Using VASP with PBEsol, minimum direct gap is calculated candidate by candidate to find which of 12 crystals of space group C2/c reaches 2.61 eV within 0.10 eV. Below, the candidates are listed with their known mean atomic mass.

```
candidate  mean atomic mass (u)
Pb2TeS5                      88
K2Sb4S7                      61
SnSeO4                       44
RbSbO2                       60
AlIn2N3                      50
NbPO5                        29
LiInW2O8                     51
Al4CdO7                      28
La2SO6                       45
LaScO3                       46
CsSbO2                       72
GaAuO3                       63
```

Earlier results for crystals of space group C2/c indicate that those with a higher mean atomic mass mostly have a smaller minimum direct gap, which is used to guide the search. We begin with Al4CdO7, obtaining 3.20 eV. A higher mean atomic mass is needed, and NbPO5 (29 u) is calculated next, returning 2.96 eV. Next is SnSeO4, whose mean atomic mass of 44 u is higher. Its result is 2.63 eV. Since this agrees with the target of 2.61 eV, the search ends with this crystal.